I want to know at which pressure the minimum direct gap of InBiTeS2 (Imm2) comes to 0.85 eV, within 0.04 eV. To find out, I run PBE+D3(BJ) calculations in VASP 6.6.1. For the structures themselves I relied on a prior relaxation with PBE. The settings at which I am able to carry out runs are 0, 1, 2 and 4 GPa.

I begin at 0 GPa, which gives 1.43 eV. At the extreme setting I started from, the result was too high. With just one direction left open, 2 GPa is next, and it gives 0.82 eV. This result lies within the tolerance of the target value, so no further run is needed.